Locating a given density among crystals that contain platinum

This entry documents a search among 14 crystals that contain platinum for a density of 11.732 g/cm³ (tolerance 0.400 g/cm³), evaluating candidates individually with PBEsol in the unnamed plane-wave code.

Listed below is the mean atomic mass of each candidate, which is known beforehand.

| candidate | mean atomic mass (u) |
|---|---|
| Al3NiCuPt (P4mm) | 66 |
| NiPt3As8 (R-3) | 104 |
| Cs2PtCl5F (I4mm) | 73 |
| NiPt2 (I4/mmm) | 150 |
| Al2Ni5Pt (I4/mmm) | 68 |
| PtRhIr2 (P4/mmm) | 171 |
| PdPtSn8 (C222) | 125 |
| LaGa3Pt (I4mm) | 109 |
| Ni7Pt (C2/m) | 76 |
| PtS (P4_2/mmc) | 114 |
| MnFe3Co2Pt2 (Pmmm) | 91 |
| Mn2Fe3Ni4Pt3 (Pm) | 91 |
| AgPt7 (Fm-3m) | 184 |
| LaYGa4Pt4 (P4mm) | 129 |

Earlier results for crystals that contain platinum show that those with a higher mean atomic mass mostly have a higher density. This guides the choice of the next candidate.

The first calculation, for Cs2PtCl5F, yields 4.245 g/cm³.

This result is too low. A crystal with a higher mean atomic mass is therefore next. This is PdPtSn8, with a mean atomic mass of 125 u. It gives 8.835 g/cm³.

A linear estimate from the last two results places the target near a mean atomic mass of 158 u. The closest remaining candidate is NiPt2, at 150 u, which yields 18.293 g/cm³.

On a straight line through the last two points, the target corresponds to a mean atomic mass of approximately 133 u. The nearest remaining crystal, LaYGa4Pt4 (129 u), gives 11.575 g/cm³.

The result is close enough to 11.732 g/cm³, so this is the crystal that was looked for. The search took four runs.